This part searches for a value of the strain along [0001] under uniaxial stress that brings the minimum direct gap of MgHfZnSnO6 (R3) to 3.07 eV. Results within 0.01 eV count as a match. The method is LDA, and the program is GPAW 26.7.0. The atomic positions and cells were relaxed with r2SCAN beforehand. The calculations can only be done at -1.2, 0, +1.2 and +2.4 %.

The first calculation is at 0 %. The result is 3.14 eV. So far the value is too high. A single run cannot show the direction. The next run is at +1.2 %. It gives 3.12 eV.

The result is closer to the target, but not close enough. I continued in the same direction to +2.4 %. There the result is 3.07 eV. This value is close enough to 3.07 eV. No further runs are needed.